## Picking one of the crystals of two elements by its longitudinal speed of sound

The question was which of 11 crystals of two elements had a longitudinal speed of sound of 8.301 km/s, within 0.100 km/s. I calculated the longitudinal speed of sound for one candidate at a time with PBEsol in VASP. I started from the mean nearest-neighbour distance values that earlier calculations had produced for the candidates:

| candidate | structure | mean nearest-neighbour distance (Å) |
|---|---|---|
| LiPt3 | Cu3Au type | 2.706 |
| Ni3Sb | Cu3Au type | 2.603 |
| LiLa | P4/mmm | 3.328 |
| SrSi2 | P4_132 | 2.664 |
| BaSi2 | CdI2 type | 2.695 |
| TiB | rock salt | 2.245 |
| YAs | rock salt | 2.876 |
| WMo3 | P4/mmm | 2.716 |
| MgSe | R3m | 2.569 |
| MgTe | zinc blende | 2.789 |
| NbMo3 | Cmmm | 2.702 |

In earlier results for crystals of two elements, the longitudinal speed of sound was mostly lower when the mean nearest-neighbour distance was larger, which I used to pick the next candidate.

I started with NbMo3, which gave 6.337 km/s.

The result fell short, so the next pick was TiB, which has a smaller mean nearest-neighbour distance (2.245 Å). That gave 8.292 km/s.

After two runs, TiB gave 8.292 km/s, which was within tolerance.